Goal: the share of Hf replaced by Ta at which the bulk modulus of HfC (zinc blende) reaches 168.6 GPa, within 4.0 GPa. Calculations use PET-MAD-S 1.6 in UPET. Calculations can be done for 0, 25, 50, 75 and 100 % and for no other settings.

Starting point: 100 %. Result: 225.1 GPa.

An extreme setting was used for the first run. The value it gave was too high. The search can only move one way from there. 50 % came next. It gave 188.1 GPa.

The last two points on a straight line give about 24 % for the target. The run goes to 25 %, the nearest option, and gives 170.7 GPa.

The target was 168.6 GPa. This result is within the tolerance. No further runs are needed.